Calculations with r2SCAN+rVV10 in the unnamed plane-wave code, carried out for one candidate at a time, are used to find which of 9 iron-doped crystals that contain silicon has a maximum gap near the Fermi level of 0.45 eV within 0.03 eV. The distance to the site's neighbours of every candidate is known from earlier calculations and is given in the following table.

| candidate | crystal structure | defect | mean distance to neighbours (Å) |
|---|---|---|---|
| In2Si2O7 | C2/m | Fe-doped, cell of 44 atoms | 1.795 |
| BaSi2 | Pnma | Fe-doped, cell of 48 atoms | 2.434 |
| SiC | P6_3mc | Fe-doped, cell of 48 atoms | 1.898 |
| SiSn6O8 | F-43m | Fe-doped, cell of 60 atoms | 1.878 |
| CuSiO3 | Pmma | Fe-doped, cell of 30 atoms | 1.863 |
| CdSiP2 | I-42d | Fe-doped, cell of 40 atoms | 2.390 |
| SiS2 | Ibam | Fe-doped, cell of 48 atoms | 2.199 |
| Cu2SiS3 | Cc | Fe-doped, cell of 36 atoms | 2.257 |
| YScSi2O7 | C2 | Fe-doped, cell of 33 atoms | 1.768 |

Among iron-doped crystals that contain silicon, a larger distance to the site's neighbours has in earlier results mostly gone together with a smaller maximum gap near the Fermi level, and the selection follows this relation.

The search begins with Fe-doped YScSi2O7, whose maximum gap near the Fermi level comes out as 1.57 eV. Since the result is too high, Fe-doped BaSi2 is chosen next for its larger distance to the site's neighbours (2.434 Å). Its calculation yields 0.45 eV. This crystal is therefore the one sought, and the search ends.